At which biaxial strain in the (001) plane does the in-plane stress of NiF2 (rutile) reach 3.031 GPa, within 0.400 GPa? Calculations with PBE+U in SIESTA answer this. Only -2.4, -1.2, +1.2 and +2.4 % are possible as settings for the runs.

The search starts at −1.2 %. The result is −2.349 GPa.
So far the result is too low. It is known that more stretching needs more tensile stress. This points to +2.4 % as the next setting, which gives 3.985 GPa.
The target lies between the results at −1.2 % and +2.4 %, so the next run is at +1.2 %, between them. It gives 1.921 GPa.
The target of 3.031 GPa falls between two neighbouring settings, +1.2 % and +2.4 %. Neither result is close enough. The closer of the two is +2.4 %, which gives 3.985 GPa. Drawing a straight line between the results, the target corresponds to about +1.8 %.